We want the band gap of Cs2PdCl4 (P4/mmm) to come to 1.759 eV, within 0.010 eV, by changing the share of Cs replaced by K. Calculations with PBEsol in GPAW 26.7.0 show when it does. Keep in mind that runs can be done at 0, 25, 50, 75 and 100 % and nowhere in between.

The search begins at 25 %, which gives 1.692 eV. The result lies below the target. A second run at 75 % shows which way to go: it gives 1.577 eV. Wrong direction. Going to the other side, at 0 %, gives 1.753 eV. The result is within the tolerance, so no more runs are needed. The search took three runs.